The aim is to find the biaxial strain in the (001) plane that brings the density of states near the Fermi level of Sr2CaRuO6 (I4/m) to 0.39 states/eV per atom, within 0.01 states/eV per atom. Each run is a PBEsol calculation in VASP. For reference, the available settings are -2.4, -1.6, -0.8 and 0 %, and no others.

Starting at 0 %, the calculation gives 0.43 states/eV per atom. A value above the target at the outermost setting leaves settings on one side only. The next, -0.8 %, yields 0.40 states/eV per atom. That is close enough to the target of 0.39 states/eV per atom, and the search stops here.